The aim is to find the biaxial strain in the (001) plane at which the elastic constant C13 of GaInP2 (P-4m2) comes to 54 GPa, within 1 GPa, using PBEsol calculations in Quantum ESPRESSO. The accessible settings are limited to -1.5, 0, +1.5 and +3 %, and no intermediate values can be run.

Starting at 0 %, the result is 57 GPa.

A second run at +1.5 % is needed, as the value is too high and one point does not show the direction. It gives 54 GPa. Here the result falls within the tolerance, which concludes the search.